Among 9 crystals that contain copper, the goal is a mean nearest-neighbour distance of 2.4367 Å, within 0.0200 Å. Candidates are calculated individually with r2SCAN using VASP 6.6.1. As a guide, the mean atomic mass of all candidates is listed here.

\begin{tabular}{lr}
\hline
candidate & mean atomic mass (u) \\
\hline
AlCuTe2 (I-42d) & 86.43 \\
AlCuTe2 (P-4m2) & 86.43 \\
K2CuPbI6 (Fm-3m) & 111.03 \\
AlCu2Au (Heusler) & 87.76 \\
NaCu4Se4 (P-3m1) & 65.90 \\
NbCu5 (R-3c) & 68.44 \\
CuBiTe2 (R-3m) & 131.93 \\
TaCu3Se4 (P-43m) & 85.93 \\
CsCuO (I4/mmm) & 70.82 \\
\hline
\end{tabular}

Earlier results show that, for crystals that contain copper, those with a higher mean atomic mass mostly have a larger mean nearest-neighbour distance. The choice of candidates follows this.

The first candidate, CsCuO, gives 2.2239 Å. Too low, so the next choice is AlCu2Au, whose mean atomic mass is higher at 87.76 u. The result is 2.6119 Å. The linear estimate from the last two results is a mean atomic mass of roughly 80.11 u. TaCu3Se4, with 85.93 u, is the closest of those left, and its result is 2.4465 Å. So this is the one, and the search ends after three runs.